Which of 13 films with (111) faces has a surface energy of 0.664 J/m², within 0.080 J/m²? We calculate the surface energy for one candidate at a time with MACE-MPA-0 in MACE.

The table below lists the mean nearest-neighbour distance of each candidate from earlier calculations.

```json
[
  {"candidate": "Te(111)", "crystal structure": "Pm-3m", "film": "7.3 Å", "mean nearest-neighbour distance (Å)": 3.065},
  {"candidate": "MnPt3(111)", "crystal structure": "Cu3Au type", "film": "8.9 Å", "mean nearest-neighbour distance (Å)": 2.746},
  {"candidate": "Ru(111)", "crystal structure": "fcc", "film": "17.6 Å", "mean nearest-neighbour distance (Å)": 2.649},
  {"candidate": "Mn(111)", "crystal structure": "fcc", "film": "14.2 Å", "mean nearest-neighbour distance (Å)": 2.497},
  {"candidate": "PdRu3(111)", "crystal structure": "Cu3Au type", "film": "8.7 Å", "mean nearest-neighbour distance (Å)": 2.620},
  {"candidate": "Co3Au(111)", "crystal structure": "Cu3Au type", "film": "4.2 Å", "mean nearest-neighbour distance (Å)": 2.457},
  {"candidate": "FeNi3(111)", "crystal structure": "Cu3Au type", "film": "8.1 Å", "mean nearest-neighbour distance (Å)": 2.446},
  {"candidate": "Cs2SnCl6(111)", "crystal structure": "Fm-3m", "film": "12.4 Å", "mean nearest-neighbour distance (Å)": 2.751},
  {"candidate": "NbCo3(111)", "crystal structure": "Cu3Au type", "film": "6.2 Å", "mean nearest-neighbour distance (Å)": 2.537},
  {"candidate": "Pd(111)", "crystal structure": "fcc", "film": "13.4 Å", "mean nearest-neighbour distance (Å)": 2.800},
  {"candidate": "CeO2(111)", "crystal structure": "fluorite", "film": "9.5 Å", "mean nearest-neighbour distance (Å)": 2.347},
  {"candidate": "PdTe2(111)", "crystal structure": "Pa-3", "film": "3.8 Å", "mean nearest-neighbour distance (Å)": 2.863},
  {"candidate": "Au(111)", "crystal structure": "fcc", "film": "11.8 Å", "mean nearest-neighbour distance (Å)": 2.939}
]
```

The search is guided by earlier results for films with (111) faces: where the mean nearest-neighbour distance is larger, the surface energy is mostly lower.

Starting with Te(111), we get 0.302 J/m². We need a higher value and therefore a smaller mean nearest-neighbour distance. The next candidate, Au(111) (2.939 Å), yields 0.687 J/m². With this result the target of 0.664 J/m² is met, and the search among the crystals is complete.